For Ta3SnS6 (P6_3/mcm), the biaxial strain in the (11-20) plane is sought at which the volume per atom equals 20.05 Å³ to within 0.04 Å³. The runs use PBEsol in VASP. Calculations can be done at -2.4, -1.6, -0.8 and 0 % and at no other setting.

The search begins at -0.8 %, with a result of 20.34 Å³.

It is known that stretching a crystal usually gives it more volume. With the current value too high, the search continues at -1.6 %, which yields 20.08 Å³.

That meets the target: at -1.6 % the value is 20.08 Å³, after two runs.